Target: a density of 8.503 g/cm³ for LuBi2ClO4 (P4/mmm), within 0.009 g/cm³. The setting to vary is the biaxial strain in the (001) plane. All runs use PBE in CP2K. Only -1.5, -1, -0.5 and 0 % can be used. Other settings are not available for runs.

At 0 %, the first calculation gives 8.331 g/cm³. So far the result is too low. Since stretching a crystal usually lowers its density, the search moves to -1 %. That run gives 8.445 g/cm³. The last two runs suggest, on a straight line, a setting of about -1.51 %. The nearest available one is -1.5 %. At -1.5 %, the value is 8.502 g/cm³. This is within the tolerance. The search ends.